A bulk modulus of 145.46 GPa, within 5.00 GPa, is the target for a search among 12 crystals of the CsCl type. The calculations use CHGNet 0.3.0 in the chgnet package, one candidate after another.

From earlier calculations, the candidates have the following values of mean nearest-neighbour distance:

```
candidate  mean nearest-neighbour distance (Å)
LiPb                                      3.08
MnNi                                      2.53
HfV                                       2.85
YHg                                       3.23
YAu                                       3.13
AlRh                                      2.60
ZnCu                                      2.56
AlIr                                      2.61
AlCo                                      2.47
YZn                                       3.11
LuZn                                      3.03
ZnAg                                      2.76
```

Earlier results for crystals of the CsCl type show that those with a larger mean nearest-neighbour distance mostly have a lower bulk modulus. This guides the choice among the candidates. The search starts with ZnAg, which gives 83.73 GPa. Since the value lies below the target, AlCo is chosen next for its smaller mean nearest-neighbour distance of 2.47 Å. It yields 170.14 GPa. By a linear estimate, the target lies at a mean nearest-neighbour distance of about 2.55 Å. The next candidate is ZnCu, nearest at 2.56 Å, with a result of 96.59 GPa. A straight line through the last two results puts the target at a mean nearest-neighbour distance of about 2.50 Å. Of the crystals left, MnNi comes nearest (2.53 Å) and gives 143.42 GPa. This crystal meets the target of 145.46 GPa within the tolerance and is the one that was looked for.